## Crystals that contain gallium: search for a crystal with the required density

This record covers a search among 12 crystals that contain gallium for a density of 11.52 g/cm³ within 0.20 g/cm³. The density of each candidate was calculated individually, using PBE in VASP. The table below gives the known mean atomic mass for every candidate.

\begin{tabular}{lrr}
\hline
candidate & structure & mean atomic mass (u) \\
\hline
GaInS3 & R3c & 56.14 \\
Sc2AlGaSb4 & P4/mmm & 84.21 \\
GaAuSe2 & C2/m & 106.16 \\
Al3Ga2Sb2As2P & Cm & 64.47 \\
AlGa3InSb5 & Imm2 & 95.98 \\
GaIn2P3 & I-4m2 & 65.38 \\
YAl2GaO6 & R3 & 30.86 \\
GaPd5Pb & R3m & 115.57 \\
AlGa2As3 & Cm & 65.20 \\
Ga3InSb2As2 & R3m & 89.67 \\
AlGa6Sb7 & Cm & 92.69 \\
YSc4GaN6 & P2/c & 35.21 \\
\hline
\end{tabular}

Among crystals that contain gallium, earlier data showed mean atomic mass and density mostly rising together: a higher mean atomic mass usually meant a higher density. Candidates were picked accordingly.

AlGa6Sb7 was calculated first. Its density came out at 5.12 g/cm³. With the result too low, the search moved to a higher mean atomic mass: GaPd5Pb (115.57 u), which gave 11.42 g/cm³. The result met the target of 11.52 g/cm³ within the tolerance, so this was the crystal being sought.